Which of 15 crystals that contain sulfur has a minimum direct gap of 1.254 eV, within 0.080 eV? To find out, the minimum direct gap is calculated with LDA in GPAW, one candidate at a time. These calculations started from structures already relaxed with r2SCAN.

The following table gives the known mean atomic mass for every candidate.

| candidate | mean atomic mass (u) |
|---|---|
| MgCd3S4 (I-42m) | 61.2 |
| MgZn7Se2S6 (P3m1) | 52.0 |
| BeCd3SeS3 (R3m) | 65.2 |
| HgPb3Se2S2 (Cm) | 130.5 |
| In2TeS2 (I4_1md) | 84.3 |
| Bi4S3O3 (P2/m) | 98.0 |
| SiS2 (C222_1) | 30.7 |
| Be4S3O (P-43m) | 18.5 |
| TiZnCuAgS4 (I-4) | 51.6 |
| Pb8SeS7 (P2/m) | 122.6 |
| BeAg2GeS4 (I-4) | 53.2 |
| ZnS (P3m1) | 48.7 |
| Ge5Te4S (Cm) | 90.6 |
| Zn3HgSeS3 (R3m) | 71.5 |
| TlBS3 (P2_1/c) | 62.3 |

Earlier results for crystals that contain sulfur offer a useful guide: among them, a higher mean atomic mass mostly goes with a smaller minimum direct gap. That pattern shapes the choice of which candidate to try.

The search starts with ZnS, which gives 1.946 eV. Being too high, the result points towards a higher mean atomic mass, so Zn3HgSeS3 is tried next. Its mean atomic mass is 71.5 u, and it yields 0.839 eV. Joining the last two results with a straight line points to a mean atomic mass of about 63.0 u. Among those still untried, TlBS3 (62.3 u) is nearest, and its result is 1.689 eV. A linear estimate places the target at a mean atomic mass of around 67.0 u, so the next candidate is BeCd3SeS3, whose mean atomic mass is 65.2 u. It gives 1.290 eV. This is within the tolerance of the target value, so this crystal is the answer.